**Solution: picking one of the crystals of space group P3m1 that contain arsenic with a set density**

Problem: which of 13 crystals of space group P3m1 that contain arsenic has a density of 5.9 g/cm³, within 0.1 g/cm³? The density is calculated with PET-OMAD-S+D3(BJ) in UPET 0.3.1, one candidate at a time. Already available for every candidate is its mean atomic mass:

| candidate | mean atomic mass (u) |
|---|---|
| Ga2AsP | 61.34 |
| Al5InAs6 | 58.27 |
| GaInAs2 | 83.60 |
| GaAlAs2 | 61.64 |
| AlIn2As3 | 80.23 |
| Al3As2N | 40.80 |
| Al3AsP2 | 36.30 |
| ScGaAs2 | 66.13 |
| AlGaIn4As6 | 83.79 |
| Ga2BSbAs2 | 70.31 |
| Ga3InAs4 | 77.96 |
| Al2SbAs | 62.66 |
| In2SbAs | 106.58 |

Since earlier results for crystals of space group P3m1 that contain arsenic mostly pair a higher mean atomic mass with a higher density, this trend directs the search.

For Al5InAs6, the first candidate, the calculation gives 4.2 g/cm³.

To bring the value up, AlGaIn4As6 is taken next, since its mean atomic mass is higher (83.79 u). The result is 5.4 g/cm³.

Since the value is too low, the search moves to a higher mean atomic mass. The choice is In2SbAs (106.58 u), which gives 5.8 g/cm³.

Since this result meets the target within the tolerance, this crystal is the answer.